**Locating, among crystals of space group Fm-3m, a crystal of given effective electron mass**

The question here is which of 11 crystals of space group Fm-3m has an effective electron mass of 0.814 mₑ, to within 0.050 mₑ. I calculated the effective electron mass of the candidates one after another with PBEsol, using GPAW 26.7.0.

Earlier calculations provide the band gap for each of the candidates. These values are collected in the table below.

```
candidate   band gap (eV)
Cs2ScTlCl6           3.25
K2GeF6               6.14
SnAsO3               0.48
Li2AgSbBr6           0.54
Sr2VInO6             1.63
SrHf2PbO6            3.07
Ba2TaAlO6            3.56
K2AgSbBr6            0.58
Na2AgSbBr6           0.55
Li3Sb                0.72
Cs2GeF6              6.24
```

Earlier results for crystals of space group Fm-3m show that those with a larger band gap mostly have a larger effective electron mass. I used this trend to guide the choice of candidates. My first calculation was for Li2AgSbBr6, giving 0.262 mₑ. That is too low. Moving to a larger band gap, I calculated SrHf2PbO6, whose band gap is 3.07 eV, and found 0.359 mₑ. The result lies below the target, which calls for a larger band gap. I took Ba2TaAlO6, at 3.56 eV, and its calculation gave 0.817 mₑ. This agrees with 0.814 mₑ within the tolerance, so no further candidates needed to be examined.